# The effective hole mass of crystals of three elements and the search for a target value

We want to find which of 12 crystals of three elements has an effective hole mass of 3.123 mₑ, within 0.100 mₑ. We calculate the effective hole mass for one candidate at a time with r2SCAN+rVV10 in VASP 6.6.1. The calculations use crystal structures that we relax beforehand with PBEsol.

Each candidate's minimum direct gap is known from earlier calculations. The values are as follows.

| candidate | minimum direct gap (eV) |
|---|---|
| Au2GeS3 (Cc) | 0.4 |
| Mg4Ga2O7 (P6_3/mmc) | 3.3 |
| AlIn4P5 (R3m) | 1.4 |
| MgZn5O6 (C222) | 1.5 |
| LuNbO4 (I4_1/amd) | 4.5 |
| ScInSe3 (P6_3/mmc) | 0.6 |
| LiSbTe2 (P-3m1) | 1.0 |
| Al2AsP (R3m) | 2.5 |
| RbInTe2 (I4/mcm) | 1.7 |
| Cd5Se2S3 (R3m) | 1.1 |
| Al2SiO5 (Pnnm) | 5.4 |
| Cu2IBr (R3m) | 1.0 |

To choose the next candidate, I rely on earlier results for crystals of three elements: those with a larger minimum direct gap mostly have a larger effective hole mass.

For the first candidate, Cd5Se2S3, we obtain 0.341 mₑ. To raise the result, we look for a crystal with a larger minimum direct gap. Al2SiO5, at 5.4 eV, gives 3.140 mₑ. That is close enough to 3.123 mₑ, and the search ends with this crystal.